## Picking a crystal from crystals of space group R-3 by its transverse speed of sound

The task is to find, among 13 crystals of space group R-3, one whose transverse speed of sound is 1.63 km/s, within 0.10 km/s. Candidates are calculated one after another with PET-OMAD-S in UPET.

For each candidate, the mean nearest-neighbour distance from earlier calculations is listed here.

```
candidate,mean nearest-neighbour distance (Å)
CdPtF6,1.9804
NbAl10W,2.7210
AlInS3,2.4262
MgSiO3,1.8182
Mg6WSeO12,1.9077
La2ZnNiS6,2.4130
MgTiO3,1.8981
CuAg4AuSn6,2.7329
MgSnO3,2.0436
MgSiS3,2.3385
MgGeO3,1.9023
ZrCu2WO6,1.9590
LiW6Se8,2.5331
```

Earlier results for crystals of space group R-3 show that those with a larger mean nearest-neighbour distance mostly have a lower transverse speed of sound. We use this to guide the choice.

First up is MgGeO3, which gives 4.40 km/s. The value is above the target. A larger mean nearest-neighbour distance is therefore sought, and LiW6Se8 (2.5331 Å) is calculated next, giving 1.62 km/s. This is the crystal we were looking for, so the search ends here.